The aim is to find, by calculation with PBEsol in the unnamed code, the shear strain between [11-20] and [1-100] for which the minimum direct gap of MgTe (wurtzite) equals 2.30 eV within 0.01 eV. Calculations are available at 0, +1.5, +3 and +4.5 % and at no other settings.

The first run, at 0 %, gives 2.39 eV. Too high a value from the first run, made at the end of the available range, leaves only one direction open. The next run therefore uses +1.5 % and gives 2.38 eV. Since the value moved towards the target without getting there, +3 %, further in the same direction, is tried next and gives 2.34 eV. The linear estimate from the last two runs is about +4.5 %, and the nearest available setting, +4.5 %, yields 2.30 eV. With this result inside the tolerance, the search stops here, having taken four runs.